Tuning the mean nearest-neighbour distance of Hf3N2 (R-3m) by thickness of a film with (11-20) faces

This section asks which thickness of a film with (11-20) faces gives Hf3N2 (R-3m) a mean nearest-neighbour distance of 2.15 Å, within 0.01 Å, and answers it with PET-MAD-S 1.6 calculations in UPET. Calculations can be done at 6.4, 8, 9.7 and 11.3 Å and at no other setting.

Starting at 11.3 Å, the result is 2.19 Å. A value that is too high at the outermost setting leaves a single direction open. The search therefore continues with 8 Å and obtains 2.17 Å. The last change went the right way without reaching the target. Continuing to 6.4 Å gives 2.15 Å. The result lies close enough to 2.15 Å, so the search stops after three runs.